### The minimum direct gap of GaBSbP (P3m1) as a function of biaxial strain in the (0001) plane

For GaBSbP (P3m1), we need the biaxial strain in the (0001) plane at which its minimum direct gap comes to 0.196 eV within 0.030 eV. We find it with PBEsol runs in Quantum ESPRESSO. Runs can only be done at 0, +1.5, +3 and +4.5 %.

A first run at +1.5 % returns 0.615 eV.

This lies above the target. A second run at +4.5 % sets the direction and gives 0.212 eV.

This lies within the tolerance of the target, so the search ends after two runs.